A crystal with a set density, chosen from crystals that contain silicon

This section searches 9 crystals that contain silicon for one whose density is 12.550 g/cm³, within 0.300 g/cm³. Each candidate is calculated in turn with r2SCAN in VASP 6.6.1. The mean atomic mass of each candidate is already known and is listed below.

```
candidate    structure  mean atomic mass (u)
Co3PdRuSi10       Imm2                 44.34
V10Si3Ge3        P-62m                 50.72
PtSi             P2_13                111.58
Si13Sn              R3                 34.56
CdSi2             R-3m                 56.19
Ni8Si7Ge            Cm                 46.17
MgSiN2            R-3m                 20.10
HfIr2MoSi2      Pmn2_1                119.17
SiGe2Sn           Pmm2                 73.01
```

Among crystals that contain silicon, a higher mean atomic mass has mostly gone with a higher density in earlier results, and the search uses this as a guide.

For the first candidate, CdSi2, the calculated density is 4.619 g/cm³. The result lies below the target. The next candidate therefore has a higher mean atomic mass: HfIr2MoSi2, at 119.17 u, which gives 13.323 g/cm³. The last two results, joined by a straight line, point to a mean atomic mass of about 113.58 u. Running PtSi (111.58 u), the nearest remaining, gives 12.343 g/cm³. This crystal is the one that was looked for, and the search ends after three runs.